Aim of this series: pick out, from 12 crystals of space group Cm, a crystal with a band gap of 4.750 eV within 0.200 eV, calculating one candidate at a time with PBE0 in VASP 6.6.1. Before these runs, the structures had been relaxed using r2SCAN. Before the runs, the mean atomic mass of all candidates was available, as follows.

| candidate | mean atomic mass (u) |
|---|---|
| ScAl3N4 | 22.7 |
| Sr4IBr7 | 86.4 |
| AlGaIn4Sb6 | 107.2 |
| AlIn5N6 | 57.1 |
| AlIn5Sb6 | 111.0 |
| CaVAsO6 | 29.1 |
| Cd2Bi2S4IBr | 97.8 |
| AlIn5As6 | 87.6 |
| Hf2Sn2SeS7 | 74.8 |
| Al4In2As3P3 | 54.6 |
| Al3GaIn2As3P3 | 58.2 |
| AlIn5P6 | 65.6 |

For crystals of space group Cm, earlier results showed mean atomic mass and band gap moving in opposite directions: where the mean atomic mass was higher, the band gap was mostly smaller. The candidates were chosen accordingly.

The first crystal calculated was AlIn5As6, with a result of 1.300 eV. Below target, so the search went to CaVAsO6, whose mean atomic mass of 29.1 u is lower. Result: 4.678 eV. That matched the target of 4.750 eV within the tolerance, and the search among crystals stopped here.